# Search over biaxial strain in the (100) plane for the volume per atom of RbAgO (I4/mmm)

Goal: find the biaxial strain in the (100) plane at which RbAgO (I4/mmm) has a volume per atom of 23.970 Å³, within 0.020 Å³. We use r2SCAN calculations in VASP. The data set covers -1.5, -1, -0.5 and 0 % and no other settings.

Run 1 is at 0 %. The result is 24.405 Å³. Because stretching a crystal usually gives it more volume, a value that is too high calls for a move to -1 %. The run with -1 % gives 24.113 Å³.

A linear estimate places the target at about -1.49 %. So the next run is at -1.5 %, which gives 23.972 Å³. The target is met within the tolerance. The search ends after three runs.